### Locating the shear strain between [001] and [110] at which GaP (zinc blende) reaches a target band gap

Target: a band gap of 1.680 eV for GaP (zinc blende), within 0.020 eV. Variable: shear strain between [001] and [110]. Method: r2SCAN in the unnamed code. Runs are available only at 0, +1.5, +3 and +4.5 %.

Run 1 at 0 % yields 1.845 eV. Run one sat at the edge of the available settings and came out too high. With one side left to search, +3 % is next. Result: 1.672 eV. The result lies within tolerance. Total: two runs. Interpolation between runs puts exactly 1.680 eV at about +2.86 %.